Screening of crystals that contain oxygen for a set mean nearest-neighbour distance

Among 11 crystals that contain oxygen, a crystal with a mean nearest-neighbour distance of 1.84 Å, within 0.02 Å, is sought. Each mean nearest-neighbour distance comes from an r2SCAN calculation in VASP 6.6.1, done one candidate after another.

Known values of mean atomic mass for all candidates are as follows.

\begin{tabular}{lr}
\hline
candidate & mean atomic mass (u) \\
\hline
MgO (wurtzite) & 20.15 \\
TiGeO4 (R-3m) & 30.75 \\
SiGe2SnO8 (Pmm2) & 35.00 \\
BaSr2Hf3O9 (P4/mmm) & 66.14 \\
KBaHfNbO6 (F-43m) & 54.38 \\
HfTaSiO6 (Imm2) & 53.72 \\
RbNb2O5 (Cmmm) & 43.91 \\
CrBO3 (R-3c) & 22.16 \\
MgTiO3 (P4mm) & 24.03 \\
NaZrTiBiO6 (Cm) & 46.71 \\
LuHfAlO5 (Amm2) & 57.55 \\
\hline
\end{tabular}

For crystals that contain oxygen, earlier results indicate that the mean nearest-neighbour distance is mostly larger where the mean atomic mass is higher, which informs the choice of candidate.

1. First, LuHfAlO5 is calculated, giving 1.98 Å.
2. Too high. Next comes RbNb2O5, whose mean atomic mass is lower at 43.91 u, and it gives 2.11 Å.
3. RbNb2O5 moved the result away from the target. Mean atomic mass is evidently not the only factor, and the search continues. CrBO3 follows, as its mean atomic mass of 22.16 u is lower and the last result was too high. The result is 1.50 Å.
4. The last two results, joined by a straight line, suggest a mean atomic mass near 34.28 u. Next is SiGe2SnO8 (35.00 u), the closest remaining, with 1.85 Å.

This is within the tolerance of the target, so this crystal is the one sought.